There are 11 crystals that contain selenium to choose from. We want one whose Fermi velocity is 1.06 ×10⁵ m/s, to within 0.20 ×10⁵ m/s. The Fermi velocity is calculated for each candidate in turn, with the unnamed plane-wave code at the r2SCAN level. Before these calculations, all structures had been relaxed with PBEsol. The table below gives the known mean atomic mass of each candidate.

```json
[
  {"candidate": "LaSe", "structure": "rock salt", "mean atomic mass (u)": 108.9},
  {"candidate": "NaTiSe2", "structure": "R-3m", "mean atomic mass (u)": 57.2},
  {"candidate": "FeCuSe2", "structure": "R-3m", "mean atomic mass (u)": 69.3},
  {"candidate": "RbSe2", "structure": "I4/mmm", "mean atomic mass (u)": 81.1},
  {"candidate": "YbTlSeS", "structure": "R3m", "mean atomic mass (u)": 122.1},
  {"candidate": "LiVSe2", "structure": "R-3m", "mean atomic mass (u)": 54.0},
  {"candidate": "SnTeSe", "structure": "P3m1", "mean atomic mass (u)": 108.4},
  {"candidate": "PdSe", "structure": "NiAs type", "mean atomic mass (u)": 92.7},
  {"candidate": "CrNiSe2", "structure": "P-3m1", "mean atomic mass (u)": 67.2},
  {"candidate": "Nb2SeC", "structure": "Imm2", "mean atomic mass (u)": 69.2},
  {"candidate": "PtTeSe", "structure": "P3m1", "mean atomic mass (u)": 133.9}
]
```

We pick candidates using earlier results for crystals that contain selenium. In that group, mean atomic masses and Fermi velocities mostly rise together.

First up is PdSe, with a Fermi velocity of 4.93 ×10⁵ m/s.

Since the value is too high, we look for a lower mean atomic mass. LiVSe2 has 54.0 u. It gives 0.93 ×10⁵ m/s.

This crystal matches the target within the tolerance. The search is done.